Question: which of 14 crystals that contain silicon has a volume per atom of 10.762 Å³, within 0.600 Å³? We calculate the volume per atom with PBE in VASP, one candidate at a time.

The table lists the known mean atomic mass of each candidate.

| candidate | structure | mean atomic mass (u) |
|---|---|---|
| Al2SiO | P6/mmm | 24.51 |
| SiTe3 | P6_3/mmc | 102.72 |
| Si6As | P6mm | 34.78 |
| HoSiI4 | F-43m | 116.77 |
| Ta2Si2O | P6/mmm | 86.81 |
| Si3Sb | I4/mmm | 51.50 |
| RuSi3 | Cu3Au type | 46.33 |
| Nd3Si2I | Imm2 | 102.63 |
| Si6As | Immm | 34.78 |
| ZrTiSi4 | Amm2 | 41.91 |
| Si3C4 | R-3m | 18.90 |
| Si5F | P-62m | 26.57 |
| ZrTi3Si8 | C222 | 38.29 |
| HfSi3O8 | P-4 | 32.56 |

In earlier results for crystals that contain silicon, mean atomic mass and volume per atom mostly rise together: a higher mean atomic mass, a larger volume per atom. That tells us where to look.

The first crystal calculated is HfSi3O8. Result: 18.365 Å³. The result is above the target, so we move to a lower mean atomic mass. Al2SiO has 24.51 u and gives 16.781 Å³. Too high, so we go to a lower mean atomic mass: Si3C4 (18.90 u), which gives 10.655 Å³. This crystal meets the condition, and the search ends here.